Dependence of the lattice parameter a of CoSi (P2_13) on pressure

We determine the pressure at which the lattice parameter a of CoSi (P2_13) reaches 4.3794 Å, within 0.0020 Å, using PBE calculations in Quantum ESPRESSO 7.5. Calculations are available only at 0, 2, 4, 6 and 8 GPa.

Starting at 6 GPa, we obtain 4.3909 Å. It is known that pressure usually shortens the lattice parameters. As the result was too high, the search moved to 8 GPa and obtained 4.3797 Å. With this, the search for 4.3794 Å is complete after two runs.